One candidate at a time, the minimum direct gap of 9 crystals that contain tellurium is calculated with r2SCAN in VASP until one lies within 0.1 eV of 3.4 eV. Structures used here come from an earlier relaxation with PBE.

Each candidate's mean atomic mass, known beforehand, appears in the table below.

| candidate | structure | mean atomic mass (u) |
|---|---|---|
| Pb2TeSe | R-3m | 155.24 |
| SnTe | rock salt | 123.16 |
| Y6TeO12 | R-3 | 44.90 |
| Mn6TeSe5 | R32 | 71.01 |
| MgPbTeSe | R3m | 109.52 |
| SnPb4Te2Se3 | Cm | 143.96 |
| Cd2TeS | P-4m2 | 96.12 |
| Mg3TeSeS | Imm2 | 51.92 |
| TlBiTe2 | R-3m | 167.14 |

The choice draws on earlier results for crystals that contain tellurium: those with a higher mean atomic mass mostly show a smaller minimum direct gap.

For Mg3TeSeS, the first candidate, the minimum direct gap comes out as 2.6 eV.

This is too low, so a crystal with a lower mean atomic mass is next: Y6TeO12, with 44.90 u. It gives 3.3 eV.

That value lies close enough to 3.4 eV, and this crystal ends the search after two runs.